### A wanted ionisation energy among single layers

I look for an ionisation energy of 7.956 eV, within 0.100 eV, among 12 single layers. Each candidate is calculated separately with PBE+D3 in VASP. The geometries come from an earlier PBE+D3(BJ) relaxation. From previous calculations, the candidates have the following band gaps:

| candidate | band gap (eV) |
|---|---|
| LiInI2Br2 | 1.717 |
| AlCl3 | 5.531 |
| CdGeI6 | 0.358 |
| SrIF | 4.599 |
| Li3AlGa2S6 | 2.765 |
| SnO | 3.035 |
| GeSnSe4 | 0.235 |
| Bi4Te3S3 | 0.490 |
| Sb4Se3S3 | 0.546 |
| MgCdCl4 | 4.243 |
| GaTe | 1.524 |
| Bi2Te2Se | 0.909 |

Previous results for single layers link band gap and ionisation energy. Those with a larger band gap mostly have a higher ionisation energy, and I choose on that basis.

1. First candidate: GeSnSe4. Result: 5.717 eV.
2. Too low a result was obtained, and the next candidate, SrIF, was picked for its larger band gap of 4.599 eV. Its result is 6.721 eV.
3. That is below the target. Next is AlCl3, with a larger band gap of 5.531 eV. Result: 7.891 eV.

With 7.891 eV, AlCl3 meets the target. I needed three runs.